This search looked for the biaxial strain in the (001) plane that brought the strain normal to the plane of Ta2NbSi6 (C222) to 1.8 %, with a tolerance of 0.3 %, using CHGNet 0.3.0 in the chgnet package. Runs were possible only at the following settings: -3, -1.5, +1.5 and +3 %.

A first calculation was made at -1.5 %. The result was 1.2 %.
The current value was too low, and a crystal that is stretched in a plane usually gets thinner across it. Accordingly, -3 % was chosen as the next setting. Its run gave 2.6 %.
Between the neighbouring settings -3 % and -1.5 % the result crossed the target of 1.8 %, but neither setting gave a value within the tolerance, so no setting was found. The closest was -1.5 % at 1.2 %. On a straight line between the two results, the target was reached at about -2.1 %.